We sought which of 12 films with (11-20) faces has an electron affinity of 3.854 eV, within 0.050 eV, calculating the electron affinity one candidate at a time with optB88-vdW in SIESTA 5.4.2. Prior to these calculations, all structures were relaxed with PBEsol.

The following table collects the band gaps of the candidates, which are known from earlier calculations.

\begin{tabular}{lrrr}
\hline
candidate & crystal structure & film & band gap (eV) \\
\hline
ZrSiC2(11-20) & R3m & 6.6 Å & 0.7 \\
Al2GaAs3(11-20) & P3m1 & 4.0 Å & 1.9 \\
Sn2SeS(11-20) & R-3m & 8.3 Å & 0.8 \\
ScAl2B3N6(11-20) & – & 9 Å, Sc at the surface & 2.4 \\
GaP(11-20) & wurtzite & 3.8 Å & 1.9 \\
Al2InB3N6(11-20) & – & 9 Å, In at the surface & 0.8 \\
MgSe(11-20) & wurtzite & 8.4 Å & 3.1 \\
Si2GeC(11-20) & P3m1 & 7.0 Å & 0.3 \\
YAlO3(11-20) & R-3c & 10.5 Å & 4.2 \\
Ga2InAs3(11-20) & P3m1 & 4.1 Å & 1.6 \\
LiGaO2(11-20) & R-3m & 8.7 Å & 2.6 \\
AlIn2Sb2N(11-20) & P3m1 & 4.1 Å & 1.6 \\
\hline
\end{tabular}

The choice among the candidates is guided by earlier results for films with (11-20) faces, in which a larger band gap mostly came with a smaller electron affinity. We began with AlIn2Sb2N(11-20), whose electron affinity comes out as 3.559 eV. The value lies below the target, and the next candidate, Sn2SeS(11-20), has a smaller band gap of 0.8 eV. It yields 3.846 eV. As this value agrees with 3.854 eV within the tolerance, this is the crystal sought, and the search ends here.